**Which of the antimony-doped crystals has the wanted substitution energy**

Which of the 8 antimony-doped crystals has a substitution energy of 1.2 eV, within 0.1 eV? We calculate the substitution energy of one candidate after another with MACE-MPA-0 in MACE 0.3.16. Earlier calculations provide the distance to the site's neighbours for each of the candidates, which we collect in the table below.

| candidate | crystal structure | defect | mean distance to neighbours (Å) |
|---|---|---|---|
| Ti2SnC | P6_3/mmc | Sb-doped, +1.6% biaxial strain in the (0001) plane, cell of 32 atoms | 3.08 |
| Hf3TiO8 | P-43m | Sb-doped, cell of 48 atoms | 1.93 |
| La5Pb3 | P6_3/mcm | Sb-doped, cell of 32 atoms | 3.57 |
| LiScS2 | R-3m | Sb-doped, cell of 28 atoms | 2.78 |
| Ca4GeN4 | P2_1/c | Sb-doped, cell of 36 atoms | 2.03 |
| SrAl2InAs | P3m1 | Sb-doped, cell of 30 atoms | 2.88 |
| Zn2Cd3Se2S3 | Cm | Sb-doped, cell of 30 atoms | 2.65 |
| CuPtAsS2 | Cmc2_1 | Sb-doped, cell of 30 atoms | 2.70 |

To decide which candidate to try, we rely on earlier results for antimony-doped crystals, in which those with a larger distance to the site's neighbours mostly have a lower substitution energy. Sb-doped LiScS2 is calculated first, and its substitution energy is 3.6 eV. The result is too high, so we pick Sb-doped La5Pb3, which has a larger distance to the site's neighbours of 3.57 Å. Its calculation gives -1.2 eV. A straight line through the last two results puts the target at a distance to the site's neighbours of about 3.17 Å. Of the candidates left, Sb-doped Ti2SnC comes nearest with 3.08 Å, and it gives -0.1 eV. The result is too low, so we pick Sb-doped SrAl2InAs, which has a smaller distance to the site's neighbours of 2.88 Å. Its calculation gives 0.5 eV. After four runs, the search stops without finding the crystal it was meant to find. The rule behind the search and the values obtained so far place the wanted distance to the site's neighbours between 2.78 Å and 2.88 Å, but no remaining candidate has a distance to the site's neighbours in that range. Of the crystals computed, Sb-doped SrAl2InAs came closest, with 0.5 eV.